Which of 10 films with (11-20) faces that contain phosphorus has an electron affinity of 3.76 eV, within 0.04 eV? We calculate the electron affinity candidate by candidate with r2SCAN+rVV10 in VASP 6.6.1. Before these calculations, we relax the crystal structures with PBEsol.

We take the band gap of each candidate from earlier calculations and collect it in the table below.

| candidate | crystal structure | film | band gap (eV) |
|---|---|---|---|
| Al3Ga2AsP4(11-20) | R3m | 5.8 Å | 0.61 |
| GaInSbP(11-20) | P3m1 | 8.4 Å | 1.14 |
| Ga2In2SbAsP2(11-20) | – | 8 Å, Sb at the surface | 1.51 |
| In3As2P(11-20) | P3m1 | 8.5 Å | 1.32 |
| Ga4AsPN2(11-20) | – | 7 Å, P at the surface | 0.86 |
| Mg2PCl(11-20) | P-6m2 | 11.2 Å | 1.99 |
| Al2SbP(11-20) | R3m | 10.3 Å | 0.60 |
| Ga2In2AsP2N(11-20) | – | 8 Å, N at the surface | 1.30 |
| GaInAsP(11-20) | – | 8 Å, As at the surface | 1.69 |
| In2SbP(11-20) | P3m1 | 4.4 Å | 1.80 |

Among films with (11-20) faces that contain phosphorus, a larger band gap has mostly gone together with a smaller electron affinity in earlier results, and the search makes use of this.

1. The search opens with Ga2In2AsP2N(11-20). Its electron affinity is 4.09 eV.
2. The result lies above the target. We move to a larger band gap and choose Ga2In2SbAsP2(11-20) (1.51 eV), which yields 3.74 eV.

With its value inside the tolerance around the target of 3.76 eV, this crystal completes the search after two runs.